Using r2SCAN in the unnamed code, I vary the pressure until the lattice parameter a of Lu3YNi4Sb4 (P-43m) is 6.189 Å to within 0.010 Å. Runs are possible at 0, 3, 6, 9 and 12 GPa and at no other setting.

Run 1 at 9 GPa: 6.100 Å. The current value is too low, and pressure usually shortens the lattice parameters. That points me to 6 GPa, which came out at 6.145 Å. By a straight line through the last two results, the target lies at about 3.1 GPa. I ran the nearest setting, 3 GPa, and got 6.195 Å. Close enough to 6.189 Å. Search done.

All runs from this entry, in the order I carried them out, are in the table below.

\begin{tabular}{lr}
\hline
pressure (GPa) & a (Å) \\
\hline
9 & 6.100 \\
6 & 6.145 \\
3 & 6.195 \\
\hline
\end{tabular}